# Screening crystals of space group I-4 by effective electron mass

Which of 12 crystals of space group I-4 has an effective electron mass of 0.10 mₑ, to within 0.02 mₑ? The effective electron mass is calculated for one candidate at a time, with r2SCAN in the unnamed code.

The table below lists the band gap of every candidate, taken from earlier calculations.

```
candidate    band gap (eV)
CdCuAgSiTe4           0.62
ZrSnS4                1.80
ZnCuAgSiS4            1.54
SiGe5N8               2.79
GaAg2BS4              2.11
HfSnS4                1.90
Li2BeSnS4             3.04
AlInAg2Te4            1.07
ZrHfGe2O8             4.73
MgCdPb2P4             0.31
ZnAg2SiSe4            1.40
TiSnS4                1.28
```

Among crystals of space group I-4, a larger band gap has mostly gone with a larger effective electron mass in earlier results. This helps us decide which candidate to try.

1. The search begins with SiGe5N8, for which the result is 0.26 mₑ.
2. This is too high, so the next candidate should have a smaller band gap: GaAg2BS4, with 2.11 eV. It gives 0.22 mₑ.
3. Since the value is too high, we try ZnCuAgSiS4, whose band gap is smaller at 1.54 eV. The result is 0.23 mₑ.
4. The rule of thumb fails here: ZnCuAgSiS4 lies further from the target than before. The band gap is not all that counts, and the search continues. To bring the value down, we pick a crystal with a smaller band gap: AlInAg2Te4, at 1.07 eV. This gives 0.11 mₑ.

That matches the target of 0.10 mₑ within the tolerance, and the search is complete after four runs.